Target volume per atom in crystals of two elements

Which of 15 crystals of two elements has a volume per atom of 10.41 Å³, within 0.50 Å³? The volume per atom is calculated with vdW-DF-C09 in SIESTA 5.4.2, one candidate at a time.

The table lists the mean atomic mass of each candidate, which is already known:

```
candidate,structure,mean atomic mass (u)
In2O,Pn-3m,81.9
PdTe,NiAs type,117.0
CoMo3,P4/mmm,86.7
PtTe2,CdI2 type,150.1
PdSn4,Ccce,116.3
NiSi2,fluorite,38.3
Si3N4,P31c,20.0
MoCl,R-3m,65.7
LiBi,P4/mmm,108.0
CoCu3,P4/mmm,62.4
TaSe4,P4/mcc,99.4
ZrMo2,cubic Laves,94.4
PtO2,CdI2 type,75.7
TiCl3,P-31m,38.6
CdAg,CsCl type,110.1
```

For crystals of two elements, mean atomic mass and volume per atom mostly rise together in earlier results. A higher mean atomic mass thus points to a larger volume per atom. This rule is limited to crystals of two elements.

For the first candidate, MoCl, the volume per atom is 16.99 Å³.

Since the result is too high, the next choice is Si3N4, with a lower mean atomic mass of 20.0 u. The calculation gives 10.69 Å³.

This crystal is the one we were looking for. The search ends after two runs.